**A screen of crystals that contain gallium for a chosen effective electron mass**

The search covers 14 crystals that contain gallium. Target: an effective electron mass of 0.181 mₑ, within 0.010 mₑ. Each run is one LDA calculation in CP2K for one candidate.

From earlier calculations, the minimum direct gap of each candidate is known:

```
candidate           minimum direct gap (eV)
Mg2GaAgSe4 (I-42m)                      1.1
AlGa2InAs4 (Pm)                         0.5
AlGa4N5 (I-4m2)                         2.2
ScAlGaInN4 (Cm)                         2.0
AlGa2In2P5 (R3m)                        0.8
GaInSe2 (P-3m1)                         0.3
Ga4TeSeS2 (Pm)                          1.5
GaP (wurtzite)                          1.3
AlGaInN3 (Cm)                           1.4
Ga2B2AsN3 (P-6m2)                       0.6
AlGaAg2Se4 (I-4)                        0.6
Ga6In2TeSe7 (P3m1)                      0.4
Al2GaSb2As (Imm2)                       0.6
GaB3As2N2 (Pmm2)                        1.1
```

Earlier results for crystals that contain gallium give a useful rule. A larger minimum direct gap mostly comes with a larger effective electron mass. So the minimum direct gap guides the choice.

We calculate Ga4TeSeS2 first. It gives 0.349 mₑ.

Since the result is too high, we choose a crystal with a smaller minimum direct gap. This is Ga2B2AsN3, at 0.6 eV. Its result is 0.163 mₑ.

The result is below the target. Next: a crystal with a larger minimum direct gap, namely AlGa2In2P5 (0.8 eV). Result: 0.097 mₑ.

This is further from the target, not closer. So minimum direct gap does not explain everything. The search continues after AlGa2In2P5. Since the result is too low, we choose a crystal with a larger minimum direct gap. This is Mg2GaAgSe4, at 1.1 eV. Its result is 0.116 mₑ.

Since the result is too low, we choose a crystal with a larger minimum direct gap. This is AlGaInN3, at 1.4 eV. Its result is 0.181 mₑ.

So this is the crystal we were looking for.